At which biaxial strain in the (001) plane does the band gap of Mg4Te2SeS (P-42m) reach 1.687 eV, within 0.007 eV? We answer this with LDA calculations in FLEUR MaX-R8.1. All crystal structures had been relaxed with PBEsol before these calculations. We can only run the calculations at -1, -0.5, 0, +0.5 and +1 %.

First run: +0.5 %, giving 1.657 eV. The value is too low, but the direction is not yet known. A second run at +1 % gives 1.691 eV.

That matches 1.687 eV within the tolerance, and the search is done. An interpolation between runs puts exactly 1.687 eV at about +0.941 %.